## Finding a crystal with a chosen elastic constant C12 among crystals that contain oxygen

Our task is to find, among 15 crystals that contain oxygen, a crystal whose elastic constant C12 is 112 GPa, within 5 GPa. We use SevenNet-0 in SevenNet 0.13.0 and calculate one candidate after another.

Each candidate's volume per atom is known from earlier calculations, as shown in this table:

| candidate | structure | volume per atom (Å³) |
|---|---|---|
| BaCa3O | Pm-3m | 29.292 |
| Sc2Al3GaIn2O12 | R3 | 10.569 |
| Ni2O3 | R-3c | 9.544 |
| BaHfAl2O6 | P4/mmm | 10.766 |
| MgTiO3 | R32 | 10.479 |
| Ba2Nb3PbO9 | P4/mmm | 14.171 |
| GaSbO4 | P3_121 | 16.144 |
| Ca4OF6 | P4_2/nmc | 14.934 |
| Ba2LiScO4 | P4/mmm | 17.746 |
| Ba3VGa3Si2O14 | P321 | 14.342 |
| ZrHfPb2O6 | P4/mmm | 14.634 |
| SnO2 | P3_221 | 17.681 |
| LaAg2BiSe2O2 | P4mm | 20.159 |
| MgZnGeSnO6 | R3 | 11.054 |
| NbSi2BiO8 | I-4m2 | 11.957 |

For crystals that contain oxygen, a larger volume per atom mostly goes with a lower elastic constant C12, as earlier results show. That helps us decide which candidate to try.

The first candidate is NbSi2BiO8, which gives 72 GPa.

That is too low, so next we try a crystal with a smaller volume per atom: Ni2O3, whose volume per atom is 9.544 Å³. It gives 115 GPa.

This is the one we were after, with the target of 112 GPa met, and the search ends after two runs.